For YNbCS (R3m), the pressure is varied until the Fermi velocity comes to 3.358 ×10⁵ m/s, within 0.010 ×10⁵ m/s. The calculations use PBE in Quantum ESPRESSO. All calculations start from structures previously relaxed with r2SCAN. No settings other than 0, 1.5, 3 and 6 GPa can be run.

The search begins at 3 GPa, which gives 3.254 ×10⁵ m/s. The value is too low, and a single point gives no direction. A second run at 6 GPa gives 3.359 ×10⁵ m/s. This is within the tolerance, and the search ends after two runs. For exactly 3.358 ×10⁵ m/s, interpolation between the runs gives about 5.97 GPa.